## Choosing among crystals of two elements by volume per atom

This example searches among 11 crystals of two elements. The goal is a volume per atom of 12.5 Å³, within 0.6 Å³. Each run calculates one candidate with revPBE+D3(BJ) in VASP 6.6.1.

The mean atomic mass is known in advance for each crystal. Here are the values.

```
candidate,structure,mean atomic mass (u)
WC,Cmmm,98
LaP,rock salt,85
CrF2,CdI2 type,30
HoSe,CsCl type,122
LaTe,rock salt,133
TiTe2,CdI2 type,101
MoS2,R3m,53
PbS,Cmcm,120
Be2C,antifluorite,10
SnO2,R-3m,50
La2O3,P-3m1,65
```

For crystals of two elements, earlier results link the two properties: a higher mean atomic mass mostly comes with a larger volume per atom. This tells us which candidate to try. The search begins with LaP, which gives 26.4 Å³. The value is above the target. The next candidate should have a lower mean atomic mass. We take Be2C, whose mean atomic mass is 10 u. The result is 6.4 Å³. A linear estimate from the last two results gives a mean atomic mass of about 33 u. Among the crystals left, CrF2 is nearest, at 30 u. There we get 12.7 Å³. This is the crystal sought. We found it after three runs.